This search goes through 12 crystals that contain potassium until one reaches a maximum zone-centre phonon frequency without LO shift of 635 cm⁻¹ within 20 cm⁻¹. Calculations use MACE-MPA-0 in MACE 0.3.16, one candidate at a time.

Previous calculations provide the volume per atom of every candidate, as listed below.

| candidate | structure | volume per atom (Å³) |
|---|---|---|
| KScNb2O6 | P4/mmm | 13.01 |
| KYHf2O6 | P4/mmm | 13.71 |
| KLi2PS4 | I-42m | 21.88 |
| KLaZrRuO6 | F-43m | 13.42 |
| KFe2Hg9 | P6/mmm | 26.18 |
| K2CaTiO4 | Pmm2 | 14.57 |
| K2GaInS4 | I-4 | 28.41 |
| KBa2Ta3O9 | P-3m1 | 13.80 |
| Rb2K2Br2O | I4/mmm | 34.44 |
| KLaNb2O6 | I-42m | 13.32 |
| KScZr2O6 | I-42m | 13.35 |
| KLi4Ag3S4 | P-43m | 19.94 |

Earlier results for crystals that contain potassium show that those with a larger volume per atom mostly have a lower maximum zone-centre phonon frequency without LO shift. This guides the choice of the next candidate.

First, KLaZrRuO6 is calculated, giving a maximum zone-centre phonon frequency without LO shift of 772 cm⁻¹. The result is above the target. We move to a larger volume per atom and try KLi4Ag3S4 (19.94 Å³), which gives 315 cm⁻¹. A straight line through the last two results puts the target at a volume per atom of about 15.37 Å³. Of the remaining candidates, K2CaTiO4 comes nearest (14.57 Å³) and gives 573 cm⁻¹. Below the target, so the search turns to a smaller volume per atom. KYHf2O6, at 13.71 Å³, yields 813 cm⁻¹. That is too high, so a crystal with a larger volume per atom comes next: KBa2Ta3O9, with a volume per atom of 13.80 Å³. It gives 630 cm⁻¹. This crystal meets the target of 635 cm⁻¹ within tolerance, so the search stops.